To find a crystal among 16 crystals that contain iron with a density of 14.0 g/cm³ to within 0.2 g/cm³, sequential PBEsol calculations were carried out in Quantum ESPRESSO 7.5. The following table contains the mean atomic mass of all candidates, which was known in advance.

| candidate | structure | mean atomic mass (u) |
|---|---|---|
| Fe2P | P-62m | 48 |
| Fe2Co2Ni | R3m | 58 |
| AlFeCo2 | P4/mmm | 50 |
| FeNi | CsCl type | 57 |
| VFeCo2N | Pmmm | 48 |
| FeRu2Sn | Heusler | 94 |
| MnFe2Ni2Pt3 | Pmmm | 109 |
| MnFe2Co2 | C2/m | 57 |
| MnAlFeAs | P2_1 | 53 |
| NaFeO2 | C2/m | 28 |
| Fe3CoAuPd | Amm2 | 88 |
| SrFeCuO3 | Amm2 | 43 |
| FeSe2 | Pnnm | 71 |
| La2TiFeO6 | Fm-3m | 48 |
| MnFe6 | C2/m | 56 |
| Fe3Co3Pb2C2 | P-4m2 | 78 |

Previous results on crystals that contain iron showed the mean atomic mass and the density mostly rising together, those with a higher mean atomic mass having a higher density. This guided the search.

For VFeCo2N, calculated first, the density came out as 7.8 g/cm³.

Since the value fell short of the target, the next candidate was chosen with a higher mean atomic mass. The calculation for MnFe2Ni2Pt3 (109 u) yielded 14.0 g/cm³.

This crystal was therefore identified as the one sought, and the search ended after two runs.